### Tuning of ZrSi2 (Cmcm) toward a target shortest interatomic distance by means of the pressure

Runs at different values of the pressure were performed with PBE in the unnamed plane-wave code in order to bring the shortest interatomic distance of ZrSi2 (Cmcm) to 2.372 Å, within 0.003 Å. Runs are possible at -2, -1, 0, 0.9, 2.1, 4.5, 9, 15, 22.5 and 30 GPa only, and no other settings were considered.

The first calculation, at 0.9 GPa, gives 2.417 Å. The last value was found to be too high. This points to the side of 4.5 GPa, because pressure usually brings the atoms closer together, and a value of 2.406 Å was obtained with that setting. Assuming a linear dependence between the last two points, the target would be reached at about 15.63 GPa. At 15 GPa, the nearest setting available, 2.384 Å is obtained. A straight line through the last two results reaches the target at about 20.73 GPa. The nearest available setting, 22.5 GPa, gives 2.373 Å. Since the deviation from 2.372 Å is within the tolerance, this setting was accepted and the search was terminated after four runs.